I searched 14 crystals of space group R3m for one with an effective hole mass of 0.312 mₑ, allowing 0.020 mₑ either way. The effective hole mass of each candidate came from a separate LDA calculation in SIESTA.

Here is the band gap of each candidate, taken from earlier calculations:

```
candidate    band gap (eV)
MgHgS2               0.812
GaAlAs2              0.880
Al4GaN5              2.860
ZnAlPS               2.059
Ga3In2P5             0.883
ZnAl3GaCdO8          3.044
Al3Ga2As3P2          1.208
Sc2Te2Se             0.347
Sb2TeS2              0.342
ZnInPTe              0.516
CdZnS2               1.440
Al2AsP               1.278
AlGaIn2N4            0.539
In5AsP4              0.392
```

A helpful pattern from earlier work on crystals of space group R3m is that those with a larger band gap mostly have a larger effective hole mass. We can use that to decide which candidate to try. The search begins with ZnAl3GaCdO8. Its effective hole mass is 1.029 mₑ. That is too high, so the next candidate should have a smaller band gap: ZnInPTe, with a band gap of 0.516 eV. It gives 0.147 mₑ. A linear estimate from the last two runs gives a band gap of roughly 0.989 eV. The nearest crystal still available is Ga3In2P5 (0.883 eV), with a result of 0.183 mₑ. Drawing a straight line through the last two points, the target should lie near a band gap of 2.198 eV. The closest remaining candidate is ZnAlPS at 2.059 eV, which gives 0.362 mₑ. From a linear estimate based on the last two results, a band gap of about 1.731 eV is needed. Among the remaining crystals CdZnS2, at 1.440 eV, is nearest to that. It gives 0.345 mₑ. Too high, so the next choice is a crystal whose band gap is smaller. That is Al2AsP, at 1.278 eV, and it comes out at 0.275 mₑ. So the search ends here with no hit. It is worth seeing how that conclusion is reached. The results and the guiding rule together say the wanted crystal should have a band gap between 1.278 eV and 1.440 eV, and when I checked the candidates we had not run yet, none of them fell between those values. The closest result was CdZnS2's, at 0.345 mₑ.